## Which strain along [1-100] under uniaxial stress gives ReSnS4 (P-6m2) the desired uniaxial stress

For ReSnS4 (P-6m2), we search for the strain along [1-100] under uniaxial stress that gives a uniaxial stress of 1.242 GPa within 0.300 GPa. The runs use PBE+D3(BJ) in VASP. Calculations are available only at -3, -1.5, +1.5 and +3 %.

The search begins at +3 %, with a result of 3.145 GPa.

Because more stretching needs more tensile stress, a result that is too high points to +1.5 %. That setting gives 1.386 GPa. It matches the target of 1.242 GPa within the tolerance. No further runs are needed.